My aim in this section is to find the pressure at which TiC (rock salt) attains a volume per atom of 9.90 Å³, to within 0.02 Å³. The calculations were done with r2SCAN, using the unnamed code. Calculations are available only at the following settings: 0, 3, 6 and 9 GPa.

I started the search at 0 GPa, where the value comes out as 10.13 Å³.

The value so far is too high. Since pressure lowers the volume per atom, I move to 6 GPa, which gives 9.91 Å³.

I thus arrive at 6 GPa, where the value of 9.91 Å³ satisfies the target of 9.90 Å³.